## The strain normal to the plane of WMoSeS3 (P3m1) as a function of biaxial strain in the (0001) plane

The task is to find the biaxial strain in the (0001) plane that brings the strain normal to the plane of WMoSeS3 (P3m1) to 0.3 % within 0.1 %. To this end, calculations were performed with PBE+D3(BJ) in VASP 6.6.1. The available settings are limited to -1.6, -0.8, +0.8 and +1.6 %, and calculations at intermediate values are not possible.

The initial run was made at +0.8 % and produced −0.3 %.

The value obtained so far is too low. Since a crystal that is stretched in a plane usually gets thinner across it, the next run was made at −0.8 %, which gives 0.3 %. This value agrees with the target of 0.3 % within the tolerance, and the search ends here.